The question to be answered is at which pressure the volume per atom of ScAlN2 (P-4m2) reaches 12.093 Å³, within 0.020 Å³. It is answered by calculations with PBEsol in VASP. It is assumed that runs are possible at 0, 1.5, 3 and 4.5 GPa and at no other settings.

At 0 GPa, the calculation yields 12.305 Å³. It is known that pressure lowers the volume per atom. With the current value too high, the setting is therefore moved to 1.5 GPa, and 12.199 Å³ is obtained. A straight-line estimate from the last two runs gives approximately 3.0 GPa. The nearest possible setting, 3 GPa, is taken, and a value of 12.097 Å³ results. This value is accepted, as it lies within the tolerance of the target.